## Searching crystals that contain gallium for a target isotopically pure lattice thermal conductivity at 300 K

Goal: among 12 crystals that contain gallium, one with an isotopically pure lattice thermal conductivity at 300 K of 71.6 W/(m K), within 2.0 W/(m K). The isotopically pure lattice thermal conductivity at 300 K is calculated per candidate with PBEsol in VASP 6.6.1. Earlier calculations give the Debye temperature for every candidate. These values are collected in the following table.

| candidate | structure | elastic Debye temperature (K) |
|---|---|---|
| Al4GaAs5 | I-4 | 368.2 |
| Al3Ga2InSb6 | P3m1 | 247.8 |
| Ga2SbP | P-4m2 | 317.9 |
| AlGa2N3 | I-4m2 | 682.3 |
| AlGa4Sb5 | R3m | 260.2 |
| ScAlGaN3 | P3m1 | 807.2 |
| GaAlP2 | P3m1 | 465.9 |
| Al2Ga3InN6 | P-4m2 | 611.5 |
| GaInBP3 | Imm2 | 436.6 |
| Al2GaInSb4 | P3m1 | 240.9 |
| AlGaBP3 | P3m1 | 553.3 |
| Ga2InBi2As | I-4m2 | 177.7 |

The search is guided by earlier results for crystals that contain gallium: where the Debye temperature is higher, the isotopically pure lattice thermal conductivity at 300 K is mostly higher too.

The first candidate is AlGa4Sb5. Its isotopically pure lattice thermal conductivity at 300 K comes out as 25.8 W/(m K). We need a higher value and therefore a higher Debye temperature. The next candidate, AlGaBP3 (553.3 K), yields 28.2 W/(m K). Since the value is below the target, the next choice is AlGa2N3, whose Debye temperature is higher at 682.3 K. The result is 123.5 W/(m K). A straight line through the last two results puts the target at a Debye temperature of about 612.0 K. Of those left, Al2Ga3InN6 comes nearest (611.5 K), and it gives 72.5 W/(m K). The search ends with this crystal, which meets the target after four runs.